This entry records a search for the pressure at which LaYSc2O6 (Pm) has a density of 5.074 g/cm³, to within 0.010 g/cm³. All runs use PBE in VASP. Calculations could be carried out only at the following settings: 0, 1.5, 3 and 4.5 GPa.

The first run, at 0 GPa, gave 4.955 g/cm³.

It is known that pressure raises the density. As the present value is too low, the search moved to 3 GPa, which gave 5.077 g/cm³.

With 5.077 g/cm³ at 3 GPa, the target of 5.074 g/cm³ is met. The search is complete after two runs.